### The volume per atom of TiC (rock salt) as a function of pressure

At what pressure is the volume per atom of TiC (rock salt) equal to 9.57 Å³, within 0.02 Å³? We settle this with AM05 calculations in VASP. Calculations can be done at 0, 3, 6 and 9 GPa and at no other settings.

Starting at 0 GPa, we obtain 9.88 Å³. The current value is too high. From physics, pressure lowers the volume per atom, so the search moves on to 3 GPa. The result is 9.78 Å³.

Going by a straight line through the two latest runs, the target sits at about 9.3 GPa. We run at 9 GPa and obtain 9.58 Å³. This is within the tolerance, and no further runs are needed.